## Screening crystals of space group P4_2/mmc for a target value of minimum optical phonon frequency

Among 9 crystals of space group P4_2/mmc, we look for one whose minimum optical phonon frequency comes to 136.1 cm⁻¹ within 3.0 cm⁻¹, calculating the minimum optical phonon frequency with r2SCAN in VASP 6.6.1 for one candidate after another.

For each of the candidates, the mean nearest-neighbour distance has been determined in previous calculations. The values are as follows.

```
candidate,mean nearest-neighbour distance (Å)
PtSe,2.44
CuS,2.29
AgO,2.13
NiSe,2.31
TiH,1.86
PtO,2.05
CuO,1.94
PtTe,2.61
PtS,2.32
```

Earlier results for crystals of space group P4_2/mmc show that those with a larger mean nearest-neighbour distance mostly have a lower minimum optical phonon frequency. This guides the choice among the candidates. The first candidate is PtS, whose minimum optical phonon frequency comes out as 108.0 cm⁻¹. As the last result is too low, we move to AgO, whose mean nearest-neighbour distance is smaller at 2.13 Å, and obtain 115.9 cm⁻¹. Being too low, this points towards a smaller mean nearest-neighbour distance. The candidate PtO, with a mean nearest-neighbour distance of 2.05 Å, gives 135.6 cm⁻¹. This is the crystal that was sought, and the search ends here.